Determination of the pressure at which ZrSiSe4 (P-4m2) attains a specified volume per atom

For ZrSiSe4 (P-4m2), the pressure is to be found at which the volume per atom equals 22.76 Å³ within 0.07 Å³. Runs are made with PET-OMat-S in UPET 0.3.1. The available settings are restricted to 0, 1, 2 and 4 GPa.

The first run, at 4 GPa, gives 22.13 Å³. A value that is too low has been obtained up to this point. Given that pressure lowers the volume per atom, the next run is made at 1 GPa. The result is 23.13 Å³.

A linear estimate from the last two results places the target near 2.1 GPa. The closest setting available is 2 GPa, which yields 22.76 Å³. With this result inside the tolerance, the search is complete after three runs.